Os (hcp): finding the biaxial strain in the (0001) plane that gives a chosen volume per atom

Which biaxial strain in the (0001) plane brings the volume per atom of Os (hcp) to 14.505 Å³, within 0.020 Å³? Calculations with PET-OMat-S, carried out in UPET, settle this. The settings open to calculation are 0, +0.75, +1.5 and +2.25 %.

The search starts at 0 %, where the value is 14.360 Å³. At this stage the value is too low. Because stretching a crystal usually gives it more volume, the search moves to +1.5 %. The result is 14.676 Å³. A straight line through the last two runs reaches the target at about +0.69 %. The nearest available setting is +0.75 %, and it gives 14.518 Å³. With this result the target is met within the tolerance. In total the search took three runs.